Adjustment of the shear modulus of ZrSO (P2_13) by share of S replaced by Te

At which share of S replaced by Te does the shear modulus of ZrSO (P2_13) come to 40.13 GPa, to within 0.80 GPa? Calculations with PBE in the unnamed code are used to answer this. Calculations are available only at the following settings: 0, 25, 50, 75 and 100 %.

A first calculation at 0 % returns 52.40 GPa.

At the extreme setting used first, the value was too high. This leaves only the settings on one side to be tried. The run at 25 % gives 45.68 GPa.

From the last two runs, a linear estimate puts the target at about 46 %. Of the settings available, 50 % lies closest, and there the result is 40.42 GPa.

This lies within the tolerance around the target of 40.13 GPa, and the search ends after three runs.